Suppose we need the maximum gap near the Fermi level of MgZnSe2 (P3m1) to be 1.34 eV, within 0.07 eV. We find the share of Mg replaced by Ga that achieves this by calculating with PBEsol in SIESTA at one setting after another. Before these calculations, the structures had been relaxed with another method, r2SCAN. The available settings are 0, 5.56, 11.11 and 25 %. Any answer therefore has to be one of these values.

The first run, at 11.11 %, gives 1.56 eV. That is higher than we want. One run alone does not show which way the setting should change, so a second run follows at 0 %, giving 1.81 eV.

A straight line through the last two runs reaches the target at about 20.9 %. The nearest available setting is 25 %, which gives 1.19 eV. The target of 1.34 eV falls between the results of the neighbouring settings 11.11 % and 25 %. Because neither result is within the tolerance and there is nothing in between to try, the search ends here. The closest result, 1.19 eV, comes from 25 %. A straight-line estimate between the two gives about 19.4 %.